The question is which strain along [001] under uniaxial stress gives SiGeSb2O (Cc) a uniaxial stress of -0.756 GPa, allowing a deviation of 0.080 GPa. I answer it with VASP, at the PBEsol level. The available settings are limited to -2, -1, +1 and +2 %. No other settings can be run.

At -1 % the result is -0.340 GPa. I next try -2 %, because the current value is too high and more stretching needs more tensile stress. The run gives -0.771 GPa.

The result falls inside the tolerance, and I stop the search at this point. The runs, interpolated, place the exact value -0.756 GPa near -1.97 %.